Control of density in GeSn (zinc blende) by biaxial strain in the (001) plane

The aim is to find the biaxial strain in the (001) plane that brings the density of GeSn (zinc blende) to 5.669 g/cm³ with a tolerance of 0.020 g/cm³. Calculations are carried out at the PET-OMAD-S level in UPET. No settings other than -3, -1.5, 0, +1.5 and +3 % were included in the calculations.

The first calculation, at 0 %, gives 5.571 g/cm³. The present value is too low. Because stretching a crystal usually lowers its density, the appropriate next setting is -3 %, and this yields 5.742 g/cm³.

A linear estimate from the two latest runs gives approximately -1.7 %. Running at the nearest available setting, -1.5 %, yields 5.656 g/cm³. Agreement with 5.669 g/cm³ is thus achieved within the tolerance, concluding the search after three runs.

For reference, the complete set of runs is given below in order of execution.

\begin{tabular}{lr}
\hline
strain (\%) & density (g/cm³) \\
\hline
0 & 5.571 \\
-3 & 5.742 \\
-1.5 & 5.656 \\
\hline
\end{tabular}